# Screening crystals that contain nickel by density

Among 16 crystals that contain nickel, we look for one with a density of 9.124 g/cm³ ± 0.200 g/cm³. Candidates are calculated one by one with EAM in LAMMPS.

Known beforehand is the mean atomic mass of every candidate:

```
candidate  structure  mean atomic mass (u)
AlNi            P3m1                  42.8
Co2NiAg         P4mm                  71.1
Al3CoNi2       P-3m1                  42.9
Fe3Ni7Pt2       Pmmm                  80.7
Fe2Co5Ni      P4/mmm                  58.1
Co2Ni9Pt      P4/mmm                  70.1
Co6NiPd       Pmn2_1                  64.8
NiMo2         I4/mcm                  83.5
Fe3Ni3Pt2       P4mm                  91.7
Fe7Co4Ni3       P4mm                  57.3
FeNi2Cu         P2/m                  59.2
Co2NiCu         R-3m                  60.0
Co3Ni3Cu2       P4mm                  60.0
NiPd          P4/mmm                  82.6
Fe4Ni           Fmmm                  56.4
Fe4Co3Ni      P4/mmm                  57.4
```

The choice uses a trend from earlier results for crystals that contain nickel: where the mean atomic mass is higher, the density is mostly higher. For Fe3Ni3Pt2, the first candidate, the density is 13.079 g/cm³. The result is above the target. A lower mean atomic mass is needed, so Co2NiCu (60.0 u) comes next and gives 8.877 g/cm³. The result is below the target. A higher mean atomic mass is needed, so Co6NiPd (64.8 u) comes next and gives 9.236 g/cm³. The search is over: this is the crystal sought. Total: three runs.